The goal here is to find, among 15 films that contain gallium, one with an ionisation energy of 5.407 eV, within 0.040 eV. Candidates were calculated one after another with PBEsol+D3(BJ) in GPAW. Structures were relaxed with PBE first, and the properties were then calculated on those fixed structures with a different method.

The band gap of each candidate is known from earlier calculations and listed below.

```
candidate	crystal structure	film	band gap (eV)
GaInSb2(11-20)	P3m1	9.1 Å	0.9
Al4GaP5(100)	I-4	17.4 Å	0.9
GaInN2(010)	Pmc2_1	17.7 Å	0.4
GaN(110)	zinc blende	11.3 Å	1.4
GaAlN2(11-20)	P3m1	7.9 Å	2.1
Ga3BiAs2(100)	I-4m2	4.2 Å	0.6
AlGa2As3(100)	Imm2	8.1 Å	1.1
Li2AlGaO4(010)	C2/m	7.2 Å	2.5
Al2Ga3As3P2(100)	Imm2	4.0 Å	1.9
Ga3As2N(100)	Imm2	7.6 Å	1.2
Al5GaAs4P2(010)	Cm	18.0 Å	0.9
GaP(11-20)	wurtzite	11.6 Å	1.5
Ga2InSb2As(11-20)	P3m1	8.8 Å	0.7
Al3Ga2As3P2(100)	Imm2	8.0 Å	1.2
GaAgSe2(110)	I-42d	4.3 Å	2.1
```

For films that contain gallium, previous calculations suggest a simple rule: where the band gap is larger, the ionisation energy is mostly higher. The next candidate is picked accordingly.

1. Starting with GaInN2(010), the calculated ionisation energy is 5.209 eV.
2. That is too low, so a crystal with a larger band gap comes next: Ga3BiAs2(100), with a band gap of 0.6 eV. It gives 4.333 eV.
3. Here Ga3BiAs2(100) moved the result away from the target, against expectation from the rule of thumb. The band gap alone does not settle it, and we go on. Since the value is too low, the next candidate should have a larger band gap. That is GaAlN2(11-20), at 2.1 eV, and it yields 5.760 eV.
4. That is too high, so a crystal with a smaller band gap comes next: GaP(11-20), with a band gap of 1.5 eV. It gives 5.401 eV.

This crystal is the one we were looking for, so the search stops here.